# Searching crystals that contain tantalum for a given density of states near the Fermi level

Out of 12 crystals that contain tantalum, we want the one with a density of states near the Fermi level of 0.311 states/eV per atom, within 0.040 states/eV per atom. Candidates are calculated in turn with PBEsol, using VASP.

For each candidate, the volume per atom is already known from earlier calculations, as listed here.

```json
[
  {"candidate": "Ta2V2CrN5 (P3m1)", "volume per atom (Å³)": 9.27},
  {"candidate": "TaPd (R-3m)", "volume per atom (Å³)": 16.02},
  {"candidate": "Ta6W (Fmmm)", "volume per atom (Å³)": 17.36},
  {"candidate": "TaRhWMo (F-43m)", "volume per atom (Å³)": 15.54},
  {"candidate": "MgTaZnRe (F-43m)", "volume per atom (Å³)": 15.68},
  {"candidate": "TaNbVC3 (P3m1)", "volume per atom (Å³)": 10.27},
  {"candidate": "TaPtSi4 (Amm2)", "volume per atom (Å³)": 14.32},
  {"candidate": "ZrTa2Ge3 (P-3m1)", "volume per atom (Å³)": 18.28},
  {"candidate": "TaNbSiC (R3m)", "volume per atom (Å³)": 13.95},
  {"candidate": "Ta3NbC4 (C2/m)", "volume per atom (Å³)": 10.98},
  {"candidate": "Hf2Ta3C5 (I4/mmm)", "volume per atom (Å³)": 11.42},
  {"candidate": "TaMoC2 (R-3m)", "volume per atom (Å³)": 10.57}
]
```

The choice follows a trend seen for crystals that contain tantalum. Earlier results show that a larger volume per atom mostly comes with a higher density of states near the Fermi level. First up is TaPd, which gives 0.829 states/eV per atom. That is too high, so the next pick has a smaller volume per atom: Ta3NbC4, at 10.98 Å³. It gives 0.334 states/eV per atom. That matches the target 0.311 states/eV per atom within the tolerance, so this is the crystal we wanted.